The objective was a band gap on the k-point mesh of 2.69 eV, within 0.10 eV, from one of 14 crystals of four elements. Candidates were calculated one after another in VASP with PBE+U. A gap below 0.1 eV counts as zero. From earlier calculations, the formation energy was available for every candidate:

| candidate | formation energy (eV/atom) |
|---|---|
| EuFe6Co6B6 (R-3m) | -0.230 |
| CsRbFe2F8 (P4/nmm) | -2.857 |
| BaErMn4O7 (P1) | -2.518 |
| ScIn2Fe3O9 (Cmc2_1) | -2.150 |
| Rb2KNiF6 (P-1) | -2.662 |
| Ba4EuAl2Si7 (C2/m) | -0.404 |
| CrCoCuO4 (Cmcm) | -1.375 |
| FeCoTe3O8 (C2) | -1.527 |
| Nb6FePb2O18 (R3) | -2.716 |
| BaGdAuSi3 (Fddd) | -0.604 |
| Ca4Cr6CoO16 (I-4m2) | -2.142 |
| Mn5Co2BiO12 (C2/m) | -1.765 |
| Mn5Ga2FeO12 (Cm) | -1.912 |
| V3CoAg3O8 (P-1) | -1.699 |

Earlier results for crystals of four elements showed that those with a higher formation energy mostly had a smaller band gap on the k-point mesh. This trend was used to choose the next candidate.

1. Mn5Ga2FeO12 was calculated first. Its band gap on the k-point mesh came out at 0.00 eV.
2. With the result too low, the search moved to a lower formation energy: CsRbFe2F8 (-2.857 eV/atom), which gave 3.63 eV.
3. Drawing a straight line through the last two points gave a formation energy of about -2.612 eV/atom. Rb2KNiF6, with -2.662 eV/atom, was nearest among those left and yielded 2.63 eV.

The requirement was met, and no further crystals were examined.